Which of 10 crystals of two elements has a band gap of 1.393 eV, within 0.200 eV? We calculate band gap for one candidate at a time, at the RPBE+D3 level with GPAW 26.7.0. The structures used here come from relaxations with PBEsol.

Below, the candidates are listed with their known mean atomic mass.

| candidate | structure | mean atomic mass (u) |
|---|---|---|
| SiC | P3m1 | 20.05 |
| InAs | zinc blende | 94.87 |
| BAs | wurtzite | 42.87 |
| SiO2 | P3_221 | 20.03 |
| Ge3N4 | P6_3/m | 39.13 |
| SbAs3 | Pm | 86.63 |
| AgCl | wurtzite | 71.66 |
| Si3N4 | P6_3/m | 20.04 |
| InBi | Pmmn | 161.90 |
| LaI | NiAs type | 132.91 |

Within crystals of two elements, previous results link a higher mean atomic mass mostly to a smaller band gap. The next candidate is chosen with this in mind. Starting with SbAs3 yields 0.000 eV. A lower mean atomic mass is needed, and Ge3N4 (39.13 u) is calculated next, returning 2.228 eV. Following a straight line through the last two results points to a mean atomic mass of roughly 56.93 u. The nearest candidate, BAs with 42.87 u, gives 1.270 eV. This crystal is the one sought, and the search ends after three runs.